Selecting a crystal with a target formation energy from crystals that contain bismuth

To identify a crystal with a formation energy of -1.2783 eV/atom (tolerance 0.0800 eV/atom) among 13 crystals that contain bismuth, MACE-MPA-0 calculations were run in MACE for one candidate at a time. Values of the volume per atom from earlier calculations are given for all candidates in the table that follows.

| candidate | structure | volume per atom (Å³) |
|---|---|---|
| Y3BiSe4 | Pm-3m | 25.5 |
| CsBi2 | cubic Laves | 39.2 |
| BaSrMg4Bi4 | P-3m1 | 33.6 |
| LaRuBi2O6 | R3 | 15.4 |
| CuBiTeO | P4/nmm | 20.0 |
| Ca2NbBiO6 | Pmm2 | 17.3 |
| Li2BiSbS4 | P4/mmm | 21.0 |
| CuBiO3 | R-3c | 14.3 |
| AlGaBiAs | I2_12_12_1 | 28.1 |
| Ba2ZnBiAs | Ima2 | 35.0 |
| Bi4P3Cl3 | Cm | 30.4 |
| KNb2BiO6 | Pmm2 | 13.9 |
| K4BiSbO5 | Amm2 | 23.2 |

Candidates were selected using the trend found earlier for crystals that contain bismuth: a larger volume per atom mostly came with a higher formation energy.

1. The initial candidate, KNb2BiO6, gave a formation energy of -2.2180 eV/atom.
2. The value was below the target. A crystal with a larger volume per atom, K4BiSbO5 at 23.2 Å³, was calculated next and yielded -1.4649 eV/atom.
3. From the last two results, a straight line indicated a volume per atom of about 25.5 Å³. Of the crystals not yet calculated, Y3BiSe4 (25.5 Å³) was closest and gave -1.3088 eV/atom.

With this result, the crystal that was looked for had been found.